Target: a volume per atom of 27.4 Å³ ± 0.1 Å³ for Si5Ge3Sn4 (Cm), by adjusting the biaxial strain in the (010) plane. Calculations: LDA, GPAW 26.7.0. The calculations can be run at -1, 0, +1 and +2 % and at no other settings.

The first run, at 0 %, gives 26.6 Å³. So far the result is too low. It is known that stretching a crystal usually gives it more volume, so +1 % is the next setting to try. It gives 27.0 Å³. The last two runs, joined by a straight line, point to about +2.0 %. The closest setting we can use is +2 %, giving 27.4 Å³. With this result inside the tolerance, the search is complete.